This search covers 11 films with (110) faces. It seeks an electron affinity of 2.79 eV (tolerance 0.10 eV) and calculates it with HSE06@PBE in GPAW 26.7.0 for one candidate at a time. All crystal structures had first been relaxed with LDA. For each candidate, the band gap from earlier calculations is as follows.

| candidate | crystal structure | film | band gap (eV) |
|---|---|---|---|
| LiSi2N3(110) | Cmc2_1 | 9.1 Å | 4.998 |
| ZnTe(110) | zinc blende | 8.5 Å | 2.720 |
| ZrSnS4(110) | Imma | 10.2 Å | 2.038 |
| SiO2(110) | P4_12_12 | 10.5 Å | 4.449 |
| BP(110) | – | 8 Å, P at the surface | 1.290 |
| In2Si2O7(110) | C2/m | 10.3 Å | 4.371 |
| CaO(110) | rock salt | 13.3 Å | 3.654 |
| ZnSnP2(110) | I-42d | 7.9 Å | 1.285 |
| Si2N2O(110) | – | 14 Å, N at the surface | 5.284 |
| MgCd3O4(110) | – | 14 Å, Mg at the surface | 1.478 |
| In3SbP2(110) | – | 12 Å, Sb at the surface | 0.910 |

Among films with (110) faces, a larger band gap has mostly gone with a smaller electron affinity in earlier results, and the choice follows this.

First: CaO(110), with an electron affinity of 1.20 eV. To bring the value up, MgCd3O4(110) follows, whose band gap of 1.478 eV is smaller. Result: 4.75 eV. On a straight line through the last two points, the target lies near a band gap of 2.679 eV. ZnTe(110) (2.720 eV) is nearest and yields 2.87 eV. The result for ZnTe(110), 2.87 eV, is within tolerance. In all, three runs.